At which biaxial strain in the (100) plane does the minimum direct gap of SiO2 (rutile) come to 7.522 eV, within 0.020 eV? Calculations with HSE06@PBE, run in GPAW, are used to answer this. Relaxation of the structures was done earlier, with PBEsol, a different method. Runs are restricted to the settings -1, -0.5, 0, +0.5 and +1 %.

At -0.5 %, the first result is 7.640 eV.
This lies above the target. For a second point, the run at 0 % gives 7.516 eV.
This is close enough to the target. The search was completed in two runs.